## Identifying a crystal with a target density among crystals of space group P3m1

We sought, among 12 crystals of space group P3m1, a crystal with a density of 4.711 g/cm³ to within 0.100 g/cm³. Candidates were calculated one after another with PBE using the unnamed plane-wave code.

The following table gives the known mean atomic mass of each candidate.

```
candidate   mean atomic mass (u)
MgZnCd4O6                  52.94
ZnSiN2                     30.37
Al3CuPt                    67.91
Cd4Pb2TeS5                 96.00
WSi3C4                     39.52
TiSi3SnC3                  35.86
YAl3In2N6                  40.29
Hf2Si4Ge5C                 70.37
MgZn4CoO6                  36.73
MgZn4CuO6                  37.11
NbMo3C2N2                  54.10
Sc2GaInN4                  41.31
```

The choice of candidates was guided by earlier results for crystals of space group P3m1, in which a higher mean atomic mass mostly goes with a higher density. The search started with MgZnCd4O6, whose density comes out as 5.740 g/cm³. With the value above the target, the search moved to MgZn4CoO6, a crystal with a lower mean atomic mass (36.73 u), which gives 4.981 g/cm³. Linear estimation from the two most recent results points to a mean atomic mass of about 30.96 u. Among the remaining crystals, ZnSiN2, with 30.37 u, is closest and gave 4.692 g/cm³. This agrees with the target of 4.711 g/cm³ within the tolerance, so this crystal is the one sought, identified after three runs.